The in-plane stress of Pd (fcc) as a function of biaxial strain in the (111) plane: work so far

We want to find the biaxial strain in the (111) plane at which the in-plane stress of Pd (fcc) comes to 2.5 GPa, to within 0.5 GPa, using PBEsol calculations in SIESTA. The available settings are -1.5, -0.75, +0.75 and +1.5 %, and any answer must come from this list.

At +1.5 %, the starting point, the result is 4.2 GPa. Our current value was too high. Physics helps here: more stretching needs more tensile stress. That fixes the side of the next setting, −0.75 %, and the run there gave −2.7 GPa. A straight line through the last two runs reaches the target at about +0.95 %. The nearest setting available is +0.75 %, and it gives 2.5 GPa. This lies close enough to the target value of 2.5 GPa, so no further runs are needed.